Target: an elastic constant C13 of 102.0 GPa, within 3.0 GPa, among 9 crystals of space group I4/mmm that contain aluminium. Each candidate is calculated in turn with PBEsol in VASP 6.6.1. From earlier calculations, the mean nearest-neighbour distance of each candidate is:

```
candidate  mean nearest-neighbour distance (Å)
TaAl3                                   2.7085
Al2GaN3                                 2.0268
Al3Ag                                   2.8538
YSc2AlN4                                2.1420
ThAl8Pd4                                2.6623
Al3Mo2                                  2.6384
VAl3                                    2.6442
NbAl3                                   2.7034
V2Al                                    2.5481
```

Earlier results for crystals of space group I4/mmm that contain aluminium show that those with a larger mean nearest-neighbour distance mostly have a lower elastic constant C13. This guides the choice of candidates.

Run 1: Al3Ag, with 55.0 GPa. Too low. Moving to a smaller mean nearest-neighbour distance, the next candidate is V2Al (2.5481 Å), which gives 102.1 GPa. Since this crystal fits, the search stops after two runs.